Candidates are 12 crystals of four elements. Want transverse speed of sound at 3.90 km/s, within 0.08 km/s. PBEsol in the unnamed plane-wave code, one at a time.

Candidates and their mean atomic mass, known in advance:

| candidate | structure | mean atomic mass (u) |
|---|---|---|
| Li3Al2GaO6 | Cm | 20.0 |
| Ti3TaSi2Ge2 | Pmmm | 65.7 |
| NbMo3CN3 | P3m1 | 54.3 |
| Si6GeSn5N16 | P1 | 37.8 |
| Si3Ge2SnN8 | Cc | 32.9 |
| ScAlIn2O6 | C2/m | 39.8 |
| In6SbAsP4 | C222 | 84.1 |
| SiGe2Sn3N8 | Cm | 45.8 |
| Ti3WSi2Ge2 | Pmmm | 66.1 |
| ZnSnSbP | Cc | 84.2 |
| TiNbAl12W2 | Pmmm | 52.0 |
| Ga6SbAsP4 | C222 | 61.6 |

Among crystals of four elements, earlier results link a higher mean atomic mass to a lower transverse speed of sound in most cases. The choice follows this.

First candidate: Ti3TaSi2Ge2. Transverse speed of sound: 2.80 km/s. Too low a result points to a lower mean atomic mass, and ScAlIn2O6, at 39.8 u, is calculated next, yielding 3.85 km/s. This crystal is the one we wanted. Search done after two runs.